The question is this. At which thickness of a film with (001) faces does the minimum direct gap of CaSO4 (Cmcm) reach 7.021 eV, within 0.040 eV? We answer it with calculations using HSE06 in Quantum ESPRESSO. These results rest on structures relaxed with r2SCAN, which is another method than the one used here. Not every setting can be computed. The runs are limited to 3.5, 7, 10.5 and 14 Å.

At 10.5 Å, the starting point, the value comes out as 7.806 eV. The result is too high, but one point alone does not show the direction. A second run at 14 Å gives 7.851 eV. The last change went the wrong way. The next setting, 7 Å, lies on the other side and yields 7.748 eV. Still short of the target, we push on in the same direction. At 3.5 Å the value is 7.006 eV. We are now within the tolerance, and the search is complete.